The question: which of 12 crystals of three elements has a mean nearest-neighbour distance of 2.2491 Å, within 0.0500 Å? We calculate the mean nearest-neighbour distance with PET-MAD-S 1.6 in UPET, one candidate at a time. Each candidate's mean atomic mass is known in advance, and the table lists it.

<table>
<tr><th>candidate</th><th>structure</th><th>mean atomic mass (u)</th></tr>
<tr><td>NaBiO2</td><td>C2/c</td><td>66.0</td></tr>
<tr><td>Hf3SnO8</td><td>P3m1</td><td>65.2</td></tr>
<tr><td>ZrNb2N3</td><td>P-3m1</td><td>53.2</td></tr>
<tr><td>Al2GaN3</td><td>I-4m2</td><td>27.6</td></tr>
<tr><td>YBiCl6</td><td>P4/mmm</td><td>63.8</td></tr>
<tr><td>MgPtAs2</td><td>R3m</td><td>92.3</td></tr>
<tr><td>Y3Sc4N7</td><td>R3m</td><td>38.9</td></tr>
<tr><td>TaNb2C3</td><td>Cm</td><td>67.1</td></tr>
<tr><td>Ca2As2O7</td><td>C2/m</td><td>31.1</td></tr>
<tr><td>Cs3K2Cl5</td><td>P4/mmm</td><td>65.4</td></tr>
<tr><td>LiGaTe2</td><td>I4/mcm</td><td>83.0</td></tr>
<tr><td>KInTe2</td><td>I4/mcm</td><td>102.3</td></tr>
</table>

Among crystals of three elements, a higher mean atomic mass mostly goes with a larger mean nearest-neighbour distance, according to earlier results. That helps us pick the next candidate.

First up is Ca2As2O7, with a mean nearest-neighbour distance of 1.7944 Å. That is too low, so next we take a crystal with a higher mean atomic mass: ZrNb2N3, whose mean atomic mass is 53.2 u. It gives 2.2273 Å. This is the crystal we were looking for, found after two runs.